I want the biaxial strain in the (001) plane at which La4ZnAs4O (P-43m) has an in-plane stress of 1.5 GPa, to within 0.4 GPa. The runs are SevenNet-l3i5+D3(BJ) calculations in SevenNet. Runs are possible at -3, -1.5, +1.5 and +3 % only, so I have to work with those points.

At -3 % the first run gives -4.0 GPa.

More stretching needs more tensile stress. With the current value too low, that points me to -1.5 %, and the run there gives -1.9 GPa.

The linear estimate from the last two runs is about +0.9 %. Nearest setting available: +1.5 %. Result: 1.6 GPa.

This is close enough to 1.5 GPa, and the search ends.